### Finding the biaxial strain in the plane normal to [001] that gives ZnS (wurtzite) a target pressure

At which biaxial strain in the plane normal to [001] does the pressure of ZnS (wurtzite) reach 0.9 GPa, within 0.3 GPa? Answered by PBE calculations in the unnamed plane-wave code. Only -2.15, -1.02, +0.45, +0.59, +2.28, +3.15 and +3.88 % are available as settings.

First run at +3.15 %: −2.7 GPa. Stretching a crystal lowers the pressure in it. With the value too low, this points to +0.45 %, which gives −0.4 GPa.

The last two points, joined by a straight line, give about −1.08 %. Closest available is −1.02 %, giving 1.0 GPa. The target of 0.9 GPa is met within tolerance, so the search stops here.